Worked exercise: setting the density of Mg3As2 (Pn-3m) through the share of As replaced by Sb

We wanted to find the share of As replaced by Sb at which the density of Mg3As2 (Pn-3m) came to 3.556 g/cm³, within 0.020 g/cm³, and answered this with r2SCAN calculations in the unnamed code. The available settings were 0, 25, 50, 75 and 100 %, and no calculations were made between or beyond them.

We began at 25 % and obtained 3.319 g/cm³.
Too low, but one run alone did not reveal which way to move. A run at 50 % followed and gave 3.446 g/cm³.
Drawing a straight line through the last two results, we estimated the target at about 72 %. We ran at 75 %, the nearest available setting, and obtained 3.546 g/cm³.
With the result inside the tolerance around the target of 3.556 g/cm³, the search finished after three runs.

For reference, the runs were tabulated as follows, in the sequence in which they were performed.

```
share replaced (%)  density (g/cm³)
25                            3.319
50                            3.446
75                            3.546
```